At which pressure does the band gap of As2Se3 (C2/m) reach 0.720 eV, within 0.020 eV? I answer this with r2SCAN+D3(BJ) calculations in VASP 6.6.1. Calculations can be run at 0, 1.5, 3 and 4.5 GPa, but not at values in between or beyond these.

Starting at 0 GPa, I get 0.763 eV. Because the first run, at the end of the range, gave a value that was too high, I could only move in one direction. I chose 1.5 GPa and obtained 0.707 eV. The value is within the tolerance, which completes the search in two runs.